The question is which of 9 films that contain silicon reaches a work function of 4.836 eV to within 0.030 eV. Candidates are calculated one after another with PBEsol in VASP.

For each candidate, the mean nearest-neighbour distance is already available from previous calculations, as follows.

```
candidate,crystal structure,film,mean nearest-neighbour distance (Å)
NbWSi4(010),P2_1/m,6.9 Å,2.5623
LaYSi(100),I4/mmm,6.7 Å,3.0027
SiSnC(11-20),P3m1,5.5 Å,1.9851
WMoSi4(110),Cmme,3.9 Å,2.4000
MoSiGe(110),I4mm,6.9 Å,2.5642
ZrSi2(001),Cmcm,9.1 Å,2.5255
CoNiSi2(010),Pmc2_1,11.5 Å,2.2350
CoNiSi4(110),I4_1/amd,5.7 Å,2.2875
CoCuSi2(010),Pmn2_1,5.2 Å,2.2925
```

Earlier results for films that contain silicon show that those with a larger mean nearest-neighbour distance mostly have a smaller work function. This guides the choice of candidates.

CoNiSi4(110) is calculated first, giving a work function of 4.935 eV. Above target. Next: CoCuSi2(010), larger mean nearest-neighbour distance (2.2925 Å). Result: 4.848 eV. That identifies the crystal in question, and the search stops here.